Searching crystals that contain nitrogen for a crystal with the wanted band gap

I search 11 crystals that contain nitrogen for a band gap of 1.4 eV, within 0.1 eV. Each candidate gets its own PW91 calculation in GPAW. I relaxed the crystal structures beforehand with PBE, a different method from the one behind these values.

The mean atomic mass is known for all candidates, as listed below.

| candidate | mean atomic mass (u) |
|---|---|
| MgSiN2 (Pna2_1) | 20 |
| Li16Nb2N8O (R-3) | 16 |
| Ga5SbAsPN2 (Cm) | 60 |
| Hf3Ge3N8 (R3) | 62 |
| NaNO3 (R-3c) | 17 |
| GaN (zinc blende) | 42 |
| AlGaAsN (R3m) | 46 |
| HfN (rock salt) | 96 |
| Mg3ZnGe2Sn2N8 (P1) | 40 |
| ScGaN2 (R-3m) | 36 |
| TaMoN (R3m) | 97 |

The choice follows a trend from earlier results for crystals that contain nitrogen: a higher mean atomic mass mostly comes with a smaller band gap. I start with TaMoN, which gives 0.0 eV. Since the result lies below the target, I pick Hf3Ge3N8, whose mean atomic mass is lower at 62 u. It gives 1.1 eV. From the last two results, a straight line gives about 52 u for the mean atomic mass. I take AlGaAsN (46 u), the nearest candidate left, and get 0.0 eV. The value for AlGaAsN moves away from the target, which shows that the mean atomic mass is not the whole story. Since the result lies below the target, I pick MgSiN2, whose mean atomic mass is lower at 20 u. It gives 4.0 eV. The linear estimate from the last two results points to a mean atomic mass of about 37 u. ScGaN2 is nearest among those left, with 36 u, and comes out at 1.5 eV. It falls within the tolerance, so this crystal is the one, found after five runs.